Calculations with PBEsol in VASP are used to find the share of S replaced by P at which LaS (rock salt) has a Poisson's ratio of 0.289, to within 0.002. The choice is limited to 0, 25, 50, 75 and 100 %, because runs were possible only at these settings.

We start at 75 %, which gives 0.257.

Because the value is too low and one run gives no direction, a second calculation is done at 100 %. The result is 0.253.

Because the last step went the wrong way, the next run is at 25 % instead. The result is 0.273.

The last step was in the right direction but too short. Continuing to 0 % gives 0.289.

The difference from the target is within the tolerance, and the search was complete after four runs.